Our question concerns SiGe3 (P-6m2): for which strain along [0001] under uniaxial stress is its mean nearest-neighbour distance equal to 2.396 Å, within a tolerance of 0.001 Å? We answer it by calculation, using LAMMPS with Tersoff. The available settings are limited to -2, -1, 0, +1 and +2 %, and the answer must be sought among these.

At 0 %, the calculated value is 2.409 Å. Our result is too high, and we use what is known to decide the next step. As stretching a crystal usually moves its atoms apart, the appropriate setting is -1 %. With it we obtain 2.404 Å. If we draw a straight line through the last two runs, it meets the target at roughly -2.6 %. We therefore take the nearest available setting, -2 %, and obtain 2.396 Å. Since this value is close enough to the target of 2.396 Å, the search is complete. It took three runs.